### Finding the share of P replaced by As at which In4SbP3 (I-42m) attains a chosen lattice parameter c

I sought the share of P replaced by As at which the lattice parameter c of In4SbP3 (I-42m) reaches 12.58 Å within 0.02 Å, using MACE-MPA-0 calculations in MACE. Calculations can be carried out only at the following settings: 0, 33.3, 66.7 and 100 %.

My first run used 66.7 % and gave a value of 12.45 Å. With the result below the target and no direction yet known, I tried 33.3 % next, which gave 12.33 Å.

This step went the wrong way, so the next run used 100 %, on the opposite side. It gave 12.59 Å. With this value inside the tolerance, I stopped the search after three runs in total. Between the computed settings, 12.58 Å would be reached exactly at approximately 97.6 %.

All runs described above are collected below in the order in which they were made.

| share replaced (%) | c (Å) |
|---|---|
| 66.7 | 12.45 |
| 33.3 | 12.33 |
| 100 | 12.59 |